# Band gap across films that contain indium: search for a target value

Sought here is a crystal among 15 films that contain indium with a band gap of 1.0 eV, within 0.1 eV. Values come from PBEsol in the unnamed plane-wave code, one candidate at a time. Listed below is the mean nearest-neighbour distance for each candidate, taken from earlier calculations.

```
candidate               crystal structure                    film  mean nearest-neighbour distance (Å)
InCuO2(11-20)                         R3m                   3.4 Å                                1.934
In2TlP3(11-20)                       P3m1                   6.3 Å                                2.537
In2SbAs(110)                        I-42d                  11.2 Å                                2.675
AlInP2(110)                        Pmc2_1                  10.4 Å                                2.377
InSb(001)                            Pa-3                   7.9 Å                                2.793
Al2Ga2In2Sb3As3(10-10)                  –  7 Å, Sb at the surface                                2.530
In4AsP3(11-20)                       P3m1                   8.4 Å                                2.526
GaInSb2(11-20)                        R3m                   8.9 Å                                2.687
InAu3BiSb(001)                     P2_1/m                   8.8 Å                                2.707
Li2ScInO4(100)                      I-4m2                   6.4 Å                                2.085
InHgPSe(11-20)                        R3m                   8.4 Å                                2.511
ScAlIn2N4(010)                         Cm                   6.8 Å                                1.954
AlGa3InP5(11-20)                      R3m                   7.8 Å                                2.353
GaInF6(11-20)                         R-3                  10.3 Å                                1.890
Nb8In(110)                         I4/mmm                  13.9 Å                                2.778
```

Earlier results for films that contain indium show that those with a larger mean nearest-neighbour distance mostly have a smaller band gap. This guides the choice. First up: In2TlP3(11-20), with a band gap of 0.6 eV. With the value too low, AlInP2(110) is tried next for its smaller mean nearest-neighbour distance of 2.377 Å. Result: 1.5 eV. Drawing a straight line through the last two points suggests a mean nearest-neighbour distance of roughly 2.466 Å, so InHgPSe(11-20) (2.511 Å) is next. It gives 1.0 eV. With a result matching 1.0 eV, this crystal is the one looked for. It took three runs.